The band gap of MgO (rock salt) as a function of biaxial strain in the (001) plane: locating a target value

We look for the biaxial strain in the (001) plane that brings the band gap of MgO (rock salt) to 4.57 eV, allowing a tolerance of 0.01 eV. The calculations use PBE in VASP 6.6.1. Since calculations could be done at -2.4, -1.6, -0.8 and 0 % only, the question must be answered among these values.

At 0 %, the starting point, the result is 4.49 eV. The first run used a setting at the end of the available range, and its result was too low. Only settings on one side therefore remain, and the next to try is −0.8 %, which gives 4.57 eV. This is within the tolerance, so the search ends here.